# Looking for a target minimum direct gap among crystals of space group C222_1 that contain oxygen

The goal: among 8 crystals of space group C222_1 that contain oxygen, find a minimum direct gap of 1.48 eV. Within 0.10 eV is fine. The minimum direct gap comes from PBEsol, run in Quantum ESPRESSO, candidate by candidate. First, the volume per atom of each candidate. These come from earlier calculations.

| candidate | volume per atom (Å³) |
|---|---|
| AlPO4 | 14.96 |
| SnSiO4 | 16.13 |
| Li2HgGeO4 | 12.59 |
| SiGeO4 | 14.55 |
| SiO2 | 15.25 |
| Y3TaO7 | 13.09 |
| Na2ZnGeO4 | 13.51 |
| GaPO4 | 14.08 |

Here is a useful trend. Among crystals of space group C222_1 that contain oxygen, when the volume per atom is larger, the minimum direct gap is mostly larger too. Earlier results show this. We follow it.

First candidate: Na2ZnGeO4. Result: 2.74 eV.

That's above the target. We go for a smaller volume per atom: Li2HgGeO4, with 12.59 Å³. Result: 1.53 eV.

1.53 eV for Li2HgGeO4. That's close enough to 1.48 eV, and we stop after two runs.